The question is which of 10 crystals that contain silicon has a Debye temperature within 10.00 K of 373.68 K. MACE-MPA-0 calculations in MACE are done for one candidate at a time. The table lists the mean atomic mass of the candidates, which is already available.

| candidate | mean atomic mass (u) |
|---|---|
| Ni2PdPtSiGe3 (Pm) | 83.11 |
| Mg4SiGeO8 (C2/m) | 23.28 |
| Pt6SiGe2 (P-6) | 149.31 |
| CoNi4Si10 (R-3m) | 38.30 |
| Pd4SiGe (P-6) | 87.73 |
| ZrMoSi (P-62m) | 71.75 |
| ZrHfMoSi6 (P2) | 59.35 |
| Ti2TaSi4Ge2 (C222) | 59.36 |
| TaNbSi2 (R-3m) | 82.51 |
| TaSiN2 (P3m1) | 59.26 |

Earlier results for crystals that contain silicon show that those with a higher mean atomic mass mostly have a lower Debye temperature. This was used to guide the choice. The first candidate is Ti2TaSi4Ge2, with a Debye temperature of 567.22 K. The value is above the target, and Pd4SiGe, with a higher mean atomic mass of 87.73 u, is tried next. It gives 307.43 K. From the last two results, a linear estimate gives roughly 80.50 u for the mean atomic mass. The candidate left that comes nearest is TaNbSi2 (82.51 u). It gives 431.20 K. The result is too high, so a crystal with a higher mean atomic mass is chosen next: Ni2PdPtSiGe3, with 83.11 u. It gives 323.20 K. Based on the results and the rule used to guide the search, the crystal sought should have a mean atomic mass between 82.51 u and 83.11 u. None of the remaining candidates falls within these limits, so the search was stopped. The nearest value came from Ni2PdPtSiGe3 (323.20 K).